GeO2 (P3_221): vary pressure until the lattice parameter c is 5.714 Å (tolerance 0.004 Å). Calculated with PBEsol using GPAW 26.7.0. Runs are available only at 0, 1.5, 3 and 4.5 GPa.

The first calculation, at 3 GPa, gives 5.654 Å. Value so far is too low. Since pressure usually shortens the lattice parameters, the next setting is 1.5 GPa, which gives 5.683 Å. A line through the last two results gives about -0.1 GPa. Nearest setting is 0 GPa, result 5.717 Å. This is within the tolerance around the target of 5.714 Å, so the search ends here after three runs.

Summary of all runs above, oldest first:

```
pressure (GPa)  c (Å)
3               5.654
1.5             5.683
0               5.717
```